## Which of the crystals that contain tin has the wanted minimum direct gap

The candidates are 10 crystals that contain tin. The goal is a minimum direct gap of 1.61 eV, within 0.04 eV. We calculate the minimum direct gap of one candidate after another, with optB88-vdW in VASP 6.6.1. Before these calculations, the structures were relaxed with PBE+D3(BJ).

The table below gives the known mean atomic mass of each candidate.

```
candidate	structure	mean atomic mass (u)
PtSnSe2S2	P3m1	89.31
PtSnSe2S2	Pm	89.31
SnSeS	P2/m	76.58
ZnSnO2	P4mm	54.02
Sn2SeS3	Pmc2_1	68.76
SnS2	CdI2 type	60.94
SnSeS	P3m1	76.58
Sn2SeS3	P3m1	68.76
PtSnS4	C2/m	73.67
SnO	Pmn2_1	67.35
```

Earlier results for crystals that contain tin help here. In these, the minimum direct gap is mostly smaller when the mean atomic mass is higher.

1. First candidate: Sn2SeS3 (Pmc2_1). Result: 0.80 eV.
2. The value is too low. A lower mean atomic mass should help, so we try SnS2 (60.94 u). It gives 1.58 eV.

This is the crystal we were looking for.